Target lattice parameter c for Ba2ZrTiO6 (P4/mmm) and the pressure that gets there

Runs with PET-OMat-S in UPET are used to pin down the pressure at which the lattice parameter c of Ba2ZrTiO6 (P4/mmm) equals 8.1951 Å, to within 0.0060 Å. We can run at 0, 2, 4, 6 and 8 GPa and at no other settings.

We begin at 0 GPa, which gives 8.2319 Å. Current result too high. Physically, pressure usually shortens the lattice parameters. That points towards 2 GPa, which returns 8.1977 Å. That is near enough to 8.1951 Å. Search finished after two runs.